Tuning the in-plane stress of ZrHf3O8 (P-4m2) by biaxial strain in the (100) plane

The aim is to find the biaxial strain in the (100) plane at which ZrHf3O8 (P-4m2) has an in-plane stress of 2.569 GPa, within 0.500 GPa. Method: PET-MAD-S 1.6 in UPET. The search is limited to -1.6, -0.8, +0.8 and +1.6 %, as runs at other settings are not possible.

First run: -0.8 %, result -2.478 GPa.

The value so far is too low. Since more stretching needs more tensile stress, the next setting is +0.8 %. It gives 2.483 GPa. That result is close enough to 2.569 GPa. The search stops after two runs.